**Tuning the density of Mg2Cd6Se5S3 (Cm) by biaxial strain in the (001) plane**

This entry determines, by MACE-MPA-0 calculations in MACE, the biaxial strain in the (001) plane at which Mg2Cd6Se5S3 (Cm) attains a density of 4.42 g/cm³ within 0.01 g/cm³. Only the settings -2, -1, 0, +1 and +2 % are open to calculation.

Beginning with -1 %, I get 4.54 g/cm³. Because stretching a crystal usually lowers its density, a value that is too high tells me which side to search. I choose +1 % and obtain 4.46 g/cm³. A straight line through the last two runs reaches the target at about +2.0 %. The nearest setting available is +2 %, which gives 4.42 g/cm³. With this value inside the tolerance, the search is complete after three runs.